## Finding the strain along [100] under uniaxial stress that gives Ba2HfTiO6 (P4/mmm) a target uniaxial stress

The question is at which strain along [100] under uniaxial stress the uniaxial stress of Ba2HfTiO6 (P4/mmm) reaches 2.42 GPa, within 0.50 GPa. I answered it with PBEsol calculations in the unnamed code. For this I'm restricted to runs at -1.6, -0.8, +0.8 and +1.6 %.

At -0.8 % the first calculation gives -2.41 GPa.
The result so far is too low, and more stretching needs more tensile stress. That points to +1.6 %, and the run there gave 4.27 GPa.
Fitting a straight line to the last two points puts the target near +0.94 %, so I ran the closest available setting, +0.8 %, and got 2.22 GPa.
That is within the tolerance, so I stopped there.